Calculations with r2SCAN in VASP are used to determine the pressure at which the change in volume per atom of NaN3 (R-3m) comes to −19.958 %, within a tolerance of 0.600 %. In answering it, we can draw only on calculations at 2.5, 5, 7.5 and 10 GPa, the settings at which runs are possible.

The first run, at 5 GPa, gives −12.542 %. The result is too high, but a single run leaves the direction open. A second calculation at 10 GPa gives −19.690 %. With this result inside the tolerance, the search stops, having taken two runs in total.